### Finding the biaxial strain in the (001) plane at which TiSiN2O (Cc) reaches a target band gap

We look for the biaxial strain in the (001) plane that brings the band gap of TiSiN2O (Cc) to 2.346 eV (tolerance 0.010 eV), using LDA in SIESTA 5.4.2. Runs are possible only at -1.2, 0, +1.2 and +2.4 %.

The first try uses 0 % and yields 2.505 eV.

The value is too high. To learn which way it moves, we run at −1.2 % as well and obtain 2.587 eV.

The last two runs, joined by a straight line, point to about +2.3 %. The next run, at +2.4 %, the nearest available setting, gives 2.346 eV.

With this result inside the tolerance, the search ends. It takes three runs in all.

The following table gives every run, in the order it was made.

```
strain (%)  band gap (eV)
0                   2.505
−1.2                2.587
2.4                 2.346
```